Which of 9 crystals that contain antimony has a maximum zone-centre phonon frequency without LO shift of 634 cm⁻¹, within 20 cm⁻¹? We calculate the maximum zone-centre phonon frequency without LO shift for one candidate at a time with PET-OMat-S in UPET 0.3.1. From earlier calculations, the candidates have these volumes per atom:

```
candidate          volume per atom (Å³)
AlRuSb2O6 (C2/m)                   12.2
GaGeSnSb3Te8 (Pm)                  30.9
AlIn2SbN2 (Pm)                     19.8
SrYbMg4Sb4 (P2/m)                  28.7
Mg6PdSb (Amm2)                     21.3
In4SbAsP2 (Amm2)                   29.7
VPb2SbO6 (P4/mmm)                  13.3
SrSb2O6 (P-31m)                    15.1
B8Sb3As4N (P3m1)                   14.8
```

Earlier results on crystals that contain antimony show volume per atom and maximum zone-centre phonon frequency without LO shift moving in opposite directions in most cases. So a larger volume per atom points to a lower maximum zone-centre phonon frequency without LO shift.

The first candidate is Mg6PdSb. Its maximum zone-centre phonon frequency without LO shift comes out as 277 cm⁻¹.

This lies below the target. We move to a smaller volume per atom and pick AlRuSb2O6 (12.2 Å³). It gives 715 cm⁻¹.

The last two results, joined by a straight line, point to a volume per atom of about 13.9 Å³. Nearest among the remaining crystals is VPb2SbO6, with 13.3 Å³. Its result is 649 cm⁻¹.

The target was 634 cm⁻¹, and this crystal meets it. We stop after three runs.